The aim is a volume per atom of 21.01 Å³ for Al2GaInP4 (Pm), within 0.01 Å³, and the setting to vary is the share of In replaced by Sc. Each run is an LDA calculation in Quantum ESPRESSO 7.5. I can only run the calculation at 0, 33.3, 66.7 and 100 %, so I will restrict the search to these settings.

At 100 % I obtain 21.11 Å³. My first run used a setting at one end of the range, and the value came out too high. That leaves settings on one side only, so I try 66.7 % next, which gives 21.07 Å³. The value moved towards the target without reaching it, so I go further, to 0 %. It gives 20.98 Å³. The linear estimate from the last two runs is about 22 %. The nearest setting I can use is 33.3 %, and there I obtain 21.03 Å³. I cannot reach 21.01 Å³ with the settings available. The neighbours 0 % and 33.3 % bracket it without either being within the tolerance. My best choice is 33.3 %, with 21.03 Å³, and a straight line between the two results suggests about 20 %.